Which of 10 crystals of three elements has a minimum direct gap of 1.518 eV, to within 0.060 eV? The minimum direct gap is calculated with LDA in CP2K, one candidate at a time. All geometries were taken from earlier relaxations with PBEsol. For every candidate the mean atomic mass is known beforehand, as listed here.

\begin{tabular}{lrr}
\hline
candidate & structure & mean atomic mass (u) \\
\hline
Al4GaAs5 & R3m & 55.23 \\
Mg4ZnO5 & C2/m & 24.26 \\
Ga2AsP & C2/m & 61.34 \\
Ga5InP6 & Pmm2 & 54.11 \\
Cd5PbS6 & P3m1 & 80.13 \\
Zn4SeS3 & Cm & 54.58 \\
AlInO3 & P6\_3/mmc & 37.96 \\
VGaC2 & P6\_3mc & 36.17 \\
AlGa3P4 & Pmm2 & 45.01 \\
Rb2GeSe3 & C2/m & 80.08 \\
\hline
\end{tabular}

For crystals of three elements, earlier results indicate that the minimum direct gap is mostly smaller where the mean atomic mass is higher. We let this steer the search.

1. Starting with AlInO3, the calculation gives 2.547 eV.
2. Since the value is too high, we choose Ga2AsP, with a higher mean atomic mass of 61.34 u, and obtain 0.638 eV.
3. A straight line through the last two results puts the target at a mean atomic mass of about 50.56 u. Of the candidates left, Ga5InP6 (54.11 u) comes nearest, and it gives 1.208 eV.
4. The result is below the target. The next candidate should have a lower mean atomic mass, and AlGa3P4, at 45.01 u, gives 1.522 eV.

This is the crystal that meets the target of 1.518 eV, and we stop after four runs.